Screening crystals that contain phosphorus by effective electron mass

The search covers 12 crystals that contain phosphorus, looking for an effective electron mass of 0.382 mₑ give or take 0.020 mₑ. Each candidate is calculated in turn, with PBEsol in Quantum ESPRESSO 7.5. From earlier calculations, the candidates have the following values of minimum direct gap.

```
candidate   structure  minimum direct gap (eV)
Ga5InAs3P3         Pm                     0.60
LiHgPO4          Pnma                     1.52
AlGaIn2P4       P-4m2                     1.25
BaSrPI            R3m                     1.32
ScAl2Ga3P6       P3m1                     1.56
Al3AsPN          Imm2                     0.41
BaMg2P2         P-3m1                     1.70
Al6SbAs2P3         C2                     1.05
ZnSiAsP            Cc                     1.02
ZnP2O6             Cc                     4.88
LaAlP2           P3m1                     0.87
GaIn2P3          Imm2                     0.79
```

Earlier results suggest a rule for crystals that contain phosphorus. Those with a larger minimum direct gap mostly show a larger effective electron mass, and the next candidate is picked accordingly.

1. ZnP2O6 is calculated first and gives 0.518 mₑ.
2. Above the target, so the search moves to a smaller minimum direct gap. BaMg2P2, with 1.70 eV, gives 0.383 mₑ.

That result meets the target of 0.382 mₑ, and the search stops after two runs.